Which of 10 crystals of three elements has a volume per atom of 12.8 Å³, within 0.3 Å³? The volume per atom is calculated with MACE-MPA-0 in MACE, one candidate at a time. The table gives the known mean atomic mass of every candidate.

| candidate | structure | mean atomic mass (u) |
|---|---|---|
| LaRhSi | P2_13 | 89.97 |
| NbNi2Si2 | I4/mmm | 53.29 |
| TiWO5 | Amm2 | 44.53 |
| Mo2Si3Ge | Amm2 | 58.13 |
| Zr2Ti3N5 | R-3m | 39.61 |
| TaNbN | P3m1 | 95.95 |
| Cr8CN3 | C222 | 39.17 |
| ErPt2Si2 | I4/mmm | 122.72 |
| Zr2HfO6 | Immm | 50.77 |
| MgNb2O6 | C2/m | 34.01 |

Among crystals of three elements, a higher mean atomic mass has mostly gone with a larger volume per atom in earlier results, and the search uses this.

1. We start with Zr2Ti3N5 and obtain 10.6 Å³.
2. The value falls short of the target, so the next candidate has a higher mean atomic mass. Mo2Si3Ge, at 58.13 u, gives 14.0 Å³.
3. The linear estimate is a mean atomic mass of about 51.59 u. Of the remaining candidates, Zr2HfO6 comes closest with 50.77 u, and it gives 11.3 Å³.
4. From the last two results, a linear estimate puts the target near a mean atomic mass of 54.86 u. The next candidate is therefore NbNi2Si2, with 53.29 u. It gives 12.9 Å³.

It meets the target 12.8 Å³, and the search ends with this crystal.